How the biaxial strain in the (10-10) plane sets the volume per atom of YRu3Si2 (P6/mmm)

Here we want to know what biaxial strain in the (10-10) plane brings the volume per atom of YRu3Si2 (P6/mmm) to 16.016 Å³, within a tolerance of 0.030 Å³. Each step is a calculation with PBEsol using VASP 6.6.1. Keep in mind that runs can only be done at the following settings: -2, -1, 0, +1 and +2 %.

Our first try is at 0 %, and it gives 15.718 Å³. So far the value is too low. Since stretching a crystal usually gives it more volume, the next setting should lie on the side this points to, so we try +1 %. It gives 15.875 Å³.

Using a straight line through the two latest results, the estimate is about +1.9 %. The closest setting we can use is +2 %, and it yields 16.031 Å³. Here the result matches the target of 16.016 Å³ within the tolerance, and the search ends.